## The band gap of crystals of four elements and the choice of a crystal

Among 9 crystals of four elements, one with a band gap of 0.51 eV, within 0.03 eV, is sought. Candidates are calculated one at a time with PBE+D3 in VASP 6.6.1. All structures used here had previously been relaxed with r2SCAN.

Each candidate's mean atomic mass, known beforehand, is given below.

| candidate | structure | mean atomic mass (u) |
|---|---|---|
| AlIn3Tl2Sb6 | C222 | 125.9 |
| Cd3Cu2Sn3O8 | C2 | 59.3 |
| Zn2Cd3Sn3O8 | C2 | 59.5 |
| In4As2PN | R3m | 81.8 |
| AlIn3Au2Sb6 | C222 | 124.7 |
| KAgSb2S4 | C2 | 64.8 |
| MgCdHg3S5 | Imm2 | 89.9 |
| Al2GaIn3As6 | Pm | 76.5 |
| Mg2ZnHgO4 | Amm2 | 47.3 |

Earlier results for crystals of four elements show that those with a higher mean atomic mass mostly have a smaller band gap. The choice of candidate follows this rule.

1. For AlIn3Tl2Sb6, the first candidate, the band gap comes out as 0.00 eV.
2. The result is too low, which points to a lower mean atomic mass. The next candidate is therefore In4As2PN, with a mean atomic mass of 81.8 u, and it gives 0.00 eV.
3. This result is too low, so a crystal with a lower mean atomic mass is taken next: Mg2ZnHgO4, with a mean atomic mass of 47.3 u. It gives 0.71 eV.
4. A linear estimate from the last two results places the target near a mean atomic mass of 57.0 u. The closest remaining candidate is Cd3Cu2Sn3O8 (59.3 u), which gives 0.41 eV.

The search ends here. Its guiding rule and the values found so far require a mean atomic mass between 47.3 u and 59.3 u, a range that none of the untried candidates occupies. The closest value, 0.41 eV, was found for Cd3Cu2Sn3O8.